### A crystal with the wanted elastic constant C13 among crystals of space group R3m

Task: among 10 crystals of space group R3m, locate one whose elastic constant C13 lies within 4.0 GPa of 145.9 GPa. Each candidate gets its own MACE-MPA-0 calculation in MACE 0.3.16. Earlier calculations give the volume per atom for each candidate, listed in the table below.

| candidate | volume per atom (Å³) |
|---|---|
| SrNb3O6 | 12.84 |
| TiVC | 11.99 |
| B2PN | 8.99 |
| NbGaC2 | 13.53 |
| Ge2SnPb | 30.32 |
| TaNbMnMo3 | 15.87 |
| GeSn2C | 22.23 |
| Ga2InB2Sb5 | 26.13 |
| TaNb2MoC3 | 12.14 |
| TaNbSiC | 14.27 |

Earlier results for crystals of space group R3m show that those with a larger volume per atom mostly have a lower elastic constant C13. This guides the choice of candidates.

1. First candidate: NbGaC2. Its elastic constant C13 comes out at 75.9 GPa.
2. We need a higher value and turn to B2PN, with a smaller volume per atom of 8.99 Å³. It returns 146.8 GPa.

This crystal is the one the search looks for, so it stops here.